# Which biaxial strain in the (010) plane gives ScInCu2O4 (C2/m) the wanted density

At which biaxial strain in the (010) plane does the density of ScInCu2O4 (C2/m) reach 5.765 g/cm³, within 0.010 g/cm³? We answer this with PBEsol calculations in VASP. Only the settings -4.5, -3, -1.5 and 0 % are available for runs.

At 0 %, the first calculation yields 5.521 g/cm³.

It is known that stretching a crystal usually lowers its density. The value so far is too low, so the next run uses -3 %, with a result of 5.688 g/cm³.

The last two runs define a line that meets the target near -4.4 %. Running at -4.5 %, the nearest setting, gives 5.767 g/cm³.

The run at -4.5 % gives 5.767 g/cm³ and meets the target. In total the search needed three runs.